Which of the crystals of space group R3m has the wanted density?

Which of these 10 crystals of space group R3m has a density of 5.93 g/cm³, within 0.07 g/cm³? To answer that, the candidates were calculated one at a time with vdW-DF-C09 in SIESTA.

The mean atomic mass of every candidate was known beforehand. Here it is:

| candidate | mean atomic mass (u) |
|---|---|
| FeSnS3 | 54 |
| GeSbAsSe4 | 84 |
| InSbTe3 | 124 |
| Ge2Bi2Te4S | 123 |
| Sc2Ge2Te4S | 86 |
| AlSbTe3 | 106 |
| Ge2SiN4 | 33 |
| In7As3P4 | 82 |
| Hf5AlSiC3 | 98 |
| GaSbTe3 | 115 |

For crystals of space group R3m, earlier results suggest a trend: the mean atomic mass and the density tend to rise together, so those with a higher mean atomic mass mostly have a higher density. This guides which one to pick.

I started with FeSnS3, which gives 4.89 g/cm³. That is too low, so the next candidate should have a higher mean atomic mass: In7As3P4, with a mean atomic mass of 82 u. It gives 5.02 g/cm³. The value is too low. Going to a higher mean atomic mass leads to AlSbTe3 at 106 u, which gives 6.04 g/cm³. A straight line through the last two results puts the target at a mean atomic mass of about 103 u. Of the crystals left, Hf5AlSiC3 comes nearest (98 u), and it gives 10.74 g/cm³. The rule of thumb did not hold for Hf5AlSiC3, whose value moved away from the target. The mean atomic mass is only part of the picture, and the search goes on. Since the value exceeds the target, we move to a lower mean atomic mass and take GeSbAsSe4, whose mean atomic mass is 84 u. The result is 5.89 g/cm³. With 5.89 g/cm³, GeSbAsSe4 is close enough to 5.93 g/cm³. That makes five runs altogether.